Here the task is to find which thickness of a film with (11-20) faces gives BaLiBi (P-6m2) a mean nearest-neighbour distance of 2.908 Å, within 0.004 Å, and PBEsol calculations in GPAW 26.7.0 do the work. What we have to work with is a fixed set of settings, namely 4.9, 7.3, 9.7 and 12.1 Å.

Our opening run at 12.1 Å yields 2.981 Å.

The first run lay at the limit of the available settings, and its value is too high. Of the settings left, 9.7 Å is taken next. The result is 2.953 Å.

That moved the right way but not far enough, so we go further, to 4.9 Å, and get 2.908 Å.

That result is within the tolerance, and the search ends.